We look for the biaxial strain in the (001) plane that brings the in-plane stress of BiVO4 (I4_1/amd) to 2.12 GPa, within 0.50 GPa, calculating each setting with r2SCAN in VASP. Only the settings -2.4, -1.2, +1.2 and +2.4 % are available, so the search is limited to these values.

We start at -2.4 % and get -5.44 GPa. So far the result is too low. We know that more stretching needs more tensile stress, so the next run uses -1.2 %. It gives -2.54 GPa.

A straight line through the last two runs reaches the target at about +0.7 %. The nearest available setting is +1.2 %, which gives 2.20 GPa. That is within the tolerance, and the search ends after three runs.